We want the mean nearest-neighbour distance of LuZrHf2 (P-6m2) to be 3.029 Å, give or take 0.002 Å. The setting we change is the thickness of a film with (11-20) faces. Each run is a PBEsol calculation in VASP. Only a fixed set of settings can be run: 4.8, 6.4, 8.1 and 9.7 Å.

The first try is at 6.4 Å, and it gives 3.008 Å. The result is too low. To see which way to go, we need a second run. At 9.7 Å we get 3.035 Å.

The target is somewhere between the runs at 6.4 Å and 9.7 Å. We pick 8.1 Å from that range. The result is 3.028 Å. This is close enough to the target of 3.029 Å, and we stop after three runs.

The table below lists all of these runs, in the order they were made.

```
thickness (Å)  mean nearest-neighbour distance (Å)
6.4                                          3.008
9.7                                          3.035
8.1                                          3.028
```